Locating the pressure at which ZrSe2 (CdI2 type) attains a given lattice parameter c

Calculations with PBE+D3(BJ) in VASP are used to locate the pressure at which the lattice parameter c of ZrSe2 (CdI2 type) reaches 5.87 Å to within 0.01 Å. Runs are limited to 0, 0.5, 1 and 2 GPa, and no intermediate settings are available.

Starting at 0 GPa, we obtain 6.04 Å. Physically, pressure usually shortens the lattice parameters. As the value so far is too high, the next run was made with 0.5 GPa, which yields 5.98 Å. A straight line through the last two runs reaches the target at about 1.42 GPa. The nearest available setting is 1 GPa, which gives 5.94 Å. The last two results define a straight line that meets the target at about 1.88 GPa. At 2 GPa, the nearest setting available, the value is 5.87 Å. The deviation from the target is now within the tolerance. In all, four runs were made.